Problem: find a crystal among 9 crystals that contain strontium with an elastic constant C11 of 263.2 GPa, within 8.0 GPa. Method: calculate the elastic constant C11 with SevenNet-l3i5 in SevenNet, candidate by candidate.

Earlier calculations give the formation energy of each candidate, as listed in the table below.

```
candidate,formation energy (eV/atom)
SrAl2GaAs (P3m1),-0.44
SrGa2Ge2O8 (P-3),-2.00
SrPbSb4O12 (P-31m),-1.68
SrMg4Ti (P-6m2),0.15
SrHfO2F2 (R3m),-3.56
Sr2NbPbO6 (P4/mmm),-2.21
Sr2Ti2O5 (P4/mmm),-2.91
SrHf2PbO6 (P4/mmm),-2.95
SrLiAl (P6_3/mmc),-0.06
```

For crystals that contain strontium, earlier results show that formation energy and elastic constant C11 mostly move in opposite directions: a higher formation energy usually means a lower elastic constant C11. The choice follows from this.

We begin with SrHf2PbO6. Its elastic constant C11 comes out as 326.8 GPa. Too high. A higher formation energy should help, so the next candidate is Sr2NbPbO6, with a formation energy of -2.21 eV/atom. It gives 229.2 GPa. From a straight line through the two latest results, we expect the target near a formation energy of -2.47 eV/atom. The nearest remaining candidate is Sr2Ti2O5, with -2.91 eV/atom, which gives 265.8 GPa. Its value matches the target of 263.2 GPa within the tolerance, and the search stops after three runs.